### Search over biaxial strain in the (001) plane for the band gap of HfTi3O8 (Pm)

Search over biaxial strain in the (001) plane for HfTi3O8 (Pm). Target band gap: 3.22 eV ± 0.02 eV. Method RPBE, program GPAW 26.7.0. Structures were relaxed beforehand with PBEsol. The available settings are -2, -1, 0, +1 and +2 %, and no others can be run.

Starting at 0 %: 3.03 eV. The value falls short of the target. A probe at −1 % returns 3.15 eV.

Straight-line estimate: −1.6 %. Next run at −2 %, the nearest available, returns 3.23 eV. This is within tolerance of the target, so the search ends.